For TiSi2 (Fddd) I look for the pressure that brings the lattice parameter b to 8.151 Å, give or take 0.008 Å, using PBEsol in Quantum ESPRESSO. My calculations are restricted to 0, 2, 4 and 6 GPa, so the answer has to come from those runs.

The first setting I try is 2 GPa. Result: 8.134 Å.

The value so far is too low. Since pressure usually shortens the lattice parameters, I moved to 0 GPa, which gives 8.176 Å. I end the search without a match. 8.151 Å lies between the results for 0 GPa and 2 GPa, which are neighbours, yet both miss by more than the tolerance. 2 GPa comes nearest with 8.134 Å. Interpolating linearly between them, I would expect 8.151 Å at about 1.2 GPa.